## Screening crystals of two elements for a given phonon-limited hole mobility at 300 K

Which of 9 crystals of two elements has a phonon-limited hole mobility at 300 K of 170 cm²/(V s), within 20 cm²/(V s)? The phonon-limited hole mobility at 300 K is calculated for one candidate at a time, with r2SCAN in VASP 6.6.1. For the mobility, the bands were fitted to HSE06 in VASP, and the electron–phonon couplings come from a GGA in Quantum ESPRESSO. The following table shows the effective hole mass for each candidate, taken from earlier calculations.

| candidate | hole mass (mₑ) |
|---|---|
| GaN (zinc blende) | 0.4 |
| MgSe (rock salt) | 0.4 |
| InP (zinc blende) | 0.2 |
| AlSb (zinc blende) | 0.2 |
| BeS (zinc blende) | 0.5 |
| GaAs (zinc blende) | 0.1 |
| GaSb (zinc blende) | 0.1 |
| Mg2Si (antifluorite) | 0.3 |
| ZnSe (zinc blende) | 0.3 |

For crystals of two elements, earlier results link a larger effective hole mass with a lower phonon-limited hole mobility at 300 K in most cases. The choice of the next candidate followed this rule.

GaSb is calculated first. Its phonon-limited hole mobility at 300 K comes out as 962 cm²/(V s). The result is above the target. So the next candidate has a larger effective hole mass: BeS, at 0.5 mₑ. It gives 137 cm²/(V s). This is too low. A crystal with a smaller effective hole mass is next. This is MgSe, with an effective hole mass of 0.4 mₑ. It gives 23 cm²/(V s). MgSe does not follow the rule of thumb. Its result lies further from the target. Other factors besides the effective hole mass play a part. The search continues. To bring the value up, the next candidate should have a smaller effective hole mass. The choice is Mg2Si, at 0.3 mₑ, which gives 165 cm²/(V s). This crystal is therefore the one sought.